# Finding the biaxial strain in the (001) plane at which PaIr3 (Cu3Au type) reaches a target volume per atom

At which biaxial strain in the (001) plane does the volume per atom of PaIr3 (Cu3Au type) come to 16.752 Å³, within 0.050 Å³? This question is answered here with r2SCAN calculations in the unnamed code. Only the settings -2.4, -1.2, 0, +1.2 and +2.4 % were available for the runs.

A first run was made at -1.2 % and gave 16.542 Å³. Physics gives a clear hint here: stretching a crystal usually gives it more volume. With the value too low, the next setting to try was +1.2 %, and it produced 16.997 Å³. According to a straight line through the last two points, the target lies at about -0.1 %. The nearest setting that can be used is 0 %, which gives 16.770 Å³. This meets the target of 16.752 Å³ within the tolerance, which brought the search to an end.

All the runs discussed so far are summarised below in the sequence in which they were performed.

| strain (%) | volume per atom (Å³) |
|---|---|
| -1.2 | 16.542 |
| 1.2 | 16.997 |
| 0 | 16.770 |